### Crystals that contain magnesium selected by their mean nearest-neighbour distance

One by one, 13 crystals that contain magnesium are calculated with PBE+D4 in VASP 6.6.1, with the goal of finding a mean nearest-neighbour distance of 2.1253 Å within 0.0400 Å. The known mean atomic mass of each candidate is shown below.

| candidate | mean atomic mass (u) |
|---|---|
| MgCl2 (CdI2 type) | 31.74 |
| Li2MgO2 (P-3m1) | 14.04 |
| MgAg (CsCl type) | 66.09 |
| MgCdS2 (P3m1) | 50.21 |
| MgAlInO4 (R3m) | 32.87 |
| MgO (rock salt) | 20.15 |
| Mg3Cd3Sb4 (P-42m) | 89.72 |
| Mg3ZnO4 (Pm-3m) | 25.29 |
| MgH2O2 (P-3m1) | 11.66 |
| MgBr2 (CdI2 type) | 61.37 |
| MgCdS2 (R3m) | 50.21 |
| LiMg7 (P-6m2) | 22.13 |
| MgI2 (R-3m) | 92.70 |

Earlier results give a useful pointer here: among crystals that contain magnesium, those with a higher mean atomic mass tend, in most cases, to have a larger mean nearest-neighbour distance as well. For MgCl2, the first candidate, the calculated mean nearest-neighbour distance is 2.5033 Å. Since the value is too high, we move to a crystal with a lower mean atomic mass, namely MgH2O2 at 11.66 u. Its result is 1.1965 Å. Drawing a straight line through the two most recent results, the target corresponds to a mean atomic mass of roughly 25.93 u. Of the candidates left, Mg3ZnO4 (25.29 u) is nearest, and its result is 2.1209 Å. The search thus ends with this crystal, which matches the target of 2.1253 Å within the tolerance. In total it took three runs.